Using SIESTA 5.4.2 with revPBE, we calculate the maximum zone-centre phonon frequency without LO shift of 10 crystals of space group I4/mmm one at a time until one comes within 20.0 cm⁻¹ of 709.1 cm⁻¹.

The table below summarizes what earlier calculations give for the mean nearest-neighbour distance of each candidate.

```
candidate	mean nearest-neighbour distance (Å)
Hf2Au	2.9927
BaAl4	2.8800
WSi2	2.6239
Al2Mo	2.7053
HfAu2	2.9282
TiH2	1.9265
LaAl4	2.7685
ScAu2	2.9059
BaRu2Bi2	2.9294
ZnIr2B2	2.2462
```

For crystals of space group I4/mmm, a larger mean nearest-neighbour distance has mostly gone along with a lower maximum zone-centre phonon frequency without LO shift in earlier results. That trend guides which candidate to try.

We begin with LaAl4, whose maximum zone-centre phonon frequency without LO shift comes out as 367.2 cm⁻¹.

Too low, so a smaller mean nearest-neighbour distance is called for. The next choice is WSi2, at 2.6239 Å, and it yields 445.1 cm⁻¹.

A straight line through the last two results puts the target at a mean nearest-neighbour distance of about 2.1339 Å. Of the remaining candidates, ZnIr2B2 (2.2462 Å) comes closest, and it gives 700.4 cm⁻¹.

That settles it: this is the crystal the search set out to find.